## Finding the strain along [110] under uniaxial stress that gives TiSiO4 (I-4m2) a target maximum zone-centre phonon frequency without LO shift

I wanted to find the strain along [110] under uniaxial stress at which TiSiO4 (I-4m2) has a maximum zone-centre phonon frequency without LO shift of 798 cm⁻¹, give or take 1 cm⁻¹, and used PBEsol in VASP to get there. Runs are only possible at -1.2, 0, +1.2 and +2.4 %, so I'll stick to those.

First I tried +2.4 %. That gives 782 cm⁻¹. A run at one limit of the range gave a value that is too low. The search can only move inward from there. Next comes +1.2 %, with a result of 790 cm⁻¹.

A straight line through the last two runs reaches the target at about 0.0 %. The nearest setting I can use is 0 %, which gives 798 cm⁻¹. That falls inside the tolerance, and the search took three runs in total.